We look for the strain along [1-100] under uniaxial stress that brings the volume per atom of Al2Tl2Se3S (P3m1) to 26.014 Å³, within 0.020 Å³, using PBE+D3(BJ) calculations in VASP. Each candidate setting must come from this list: -2.4, -1.6, -0.8 and 0 %.

We start at 0 % and obtain 26.209 Å³. The value so far is too high. Since stretching a crystal usually gives it more volume, the next run moves to -1.6 %, which gives 26.006 Å³. That meets the target of 26.014 Å³ within the tolerance, so no further runs are needed.